Screening crystals that contain phosphorus for a target refractive index at 589 nm

To find which of 10 crystals that contain phosphorus has a refractive index at 589 nm of 3.193 within 0.030, I calculated the refractive index at 589 nm for one candidate at a time with HSE06 in VASP.

The band gap of every candidate is available from previous calculations, listed below.

| candidate | band gap (eV) |
|---|---|
| BP (zinc blende) | 1.971 |
| Mg3BeGe4P8 (C2) | 1.841 |
| Mg2AsP7 (P1) | 1.086 |
| MgBeGe2P4 (I-4) | 1.968 |
| MgBe3Ge4P8 (C2) | 1.762 |
| MgPbP2 (I-42d) | 1.148 |
| Al3B3SbP2N3 (P31m) | 1.329 |
| MgAs3P (Pc) | 0.733 |
| MgGeP2 (I-42d) | 2.132 |
| BeGeP2 (I-42d) | 1.642 |

A rule of thumb from earlier work on crystals that contain phosphorus: where the band gap is larger, the refractive index at 589 nm is mostly lower. This guides the choice here.

I started with BP, which gives 2.896.

The result is below the target, so I moved to a crystal with a smaller band gap, namely MgBe3Ge4P8 (1.762 eV). That gives 3.166.

So this crystal is the one, found after two runs.